Among 11 crystals that contain cadmium, one with a volume per atom of 10.889 Å³, within 0.800 Å³, is to be found. Candidates are calculated one by one with PET-OMat-S in UPET.

The table below lists the candidates with their mean atomic mass, which is already known.

| candidate | structure | mean atomic mass (u) |
|---|---|---|
| Mg2CdPb | F-43m | 92.1 |
| SmCd | CsCl type | 131.4 |
| Cd6SnSe7 | I4/mmm | 96.1 |
| CdF2 | fluorite | 50.1 |
| CdCl2 | rutile | 61.1 |
| Mg6CdFeO8 | P4/mmm | 27.6 |
| Mg2Zn2Cd4Te5Se3 | Pm | 94.0 |
| Cd3HgSe4 | R-3m | 106.7 |
| ZnCd3Te2Se2 | Cmm2 | 102.0 |
| CdHgSeS | Pmm2 | 106.0 |
| CdCo4PbB4 | Cmmm | 59.9 |

Among crystals that contain cadmium, a higher mean atomic mass mostly goes with a larger volume per atom, according to earlier results. This helps us choose the next candidate.

A calculation for SmCd comes first and yields 27.779 Å³. The result is above the target. The next candidate should have a lower mean atomic mass, so we take CdCo4PbB4 (59.9 u) and obtain 11.178 Å³. This is the crystal we were looking for, so the search ends after two runs.